**Finding the pressure that gives Al2CoNi (P4/mmm) a chosen lattice parameter c**

This example asks at which pressure the lattice parameter c of Al2CoNi (P4/mmm) equals 5.7078 Å, to within 0.0030 Å. We answer it by calculations in LAMMPS 22 Jul 2025 with EAM. Calculations are available only at the following settings: 0, 1.5, 3, 4.5 and 6 GPa.

We start at 1.5 GPa and obtain 5.7556 Å. The value so far is too high. Since pressure usually shortens the lattice parameters, the next setting should lie on the side this indicates, so we try 4.5 GPa. It gives 5.7242 Å. Taking the last two runs and joining them with a straight line, we expect the target at roughly 6.1 GPa. The closest available setting, 6 GPa, gives 5.7092 Å. The result lies within the tolerance, so no further runs are needed.